Screening crystals that contain titanium for a chosen volume per atom

Here is a search problem. Which of these 10 crystals that contain titanium has a volume per atom of 9.45 Å³ to within 0.20 Å³? We answer it with UPET 0.3.1 at the PET-OMAD-S level, one candidate after another.

The table below gives the mean atomic mass of each candidate, which is known beforehand.

```json
[
  {"candidate": "TiTaNb2C4", "structure": "I-4m2", "mean atomic mass (u)": 57.83},
  {"candidate": "Ti3VC2N2", "structure": "R3m", "mean atomic mass (u)": 30.82},
  {"candidate": "TiTa2N", "structure": "P4/nmm", "mean atomic mass (u)": 105.94},
  {"candidate": "LaTiSi2", "structure": "Pmn2_1", "mean atomic mass (u)": 60.74},
  {"candidate": "HfTi2Mo3N6", "structure": "P3m1", "mean atomic mass (u)": 53.84},
  {"candidate": "TiSiGe", "structure": "C2/c", "mean atomic mass (u)": 49.53},
  {"candidate": "TiGe2O6", "structure": "C2", "mean atomic mass (u)": 32.12},
  {"candidate": "Sr2TiSnO6", "structure": "I4/m", "mean atomic mass (u)": 43.78},
  {"candidate": "Ti2NbC2N", "structure": "I4mm", "mean atomic mass (u)": 37.78},
  {"candidate": "TiTa4Mo5", "structure": "P4/mmm", "mean atomic mass (u)": 125.14}
]
```

Earlier results for crystals that contain titanium show that those with a higher mean atomic mass mostly have a larger volume per atom. We use this to guide the choice.

Starting with Sr2TiSnO6, we get 12.47 Å³.

Too high a result points to a lower mean atomic mass, and Ti3VC2N2, at 30.82 u, is calculated next, yielding 9.32 Å³.

So this crystal is the one we were looking for.